The question was at which share of S replaced by Te the lattice parameter a of HfSn3S8 (single layer) comes to 3.659 Å, within 0.020 Å. We answered it with PET-MAD-S 1.6 calculations in UPET 0.3.1. No setting other than 0, 25, 50, 75 and 100 % is accessible to the calculations.

The initial run at 75 % resulted in 3.948 Å. The result exceeded the target. A second run at 50 % was needed to see which way to move, and it gave 3.817 Å. From the last two runs, a linear estimate puts the target at about 20 %. The run at the nearest setting, 25 %, yielded 3.722 Å. Drawing a straight line through the last two results gives about 8 % for the target. The closest setting available, 0 %, gave 3.668 Å. This meets the tolerance. In total, the search required four runs.